This search looks for the biaxial strain in the (11-20) plane that gives WN (WC type) a volume per atom of 9.957 Å³, allowing 0.009 Å³. All runs are done in Quantum ESPRESSO 7.5 with PBEsol. The settings at which a run can be performed are -1.5, -1, -0.5 and 0 %, and no intermediate values are available.

Starting point: 0 %, with a result of 10.078 Å³. The current value is too high. Since stretching a crystal usually gives it more volume, the next run moves to −0.5 %, which gives 10.015 Å³.

By a linear estimate through the last two points, the target lies at about −0.96 %. The next run uses −1 % and yields 9.952 Å³. This is within the tolerance of the target, and the search stops after three runs.

All runs are collected in the following table in chronological order.

<table>
<tr><th>strain (%)</th><th>volume per atom (Å³)</th></tr>
<tr><td>0</td><td>10.078</td></tr>
<tr><td>−0.5</td><td>10.015</td></tr>
<tr><td>−1</td><td>9.952</td></tr>
</table>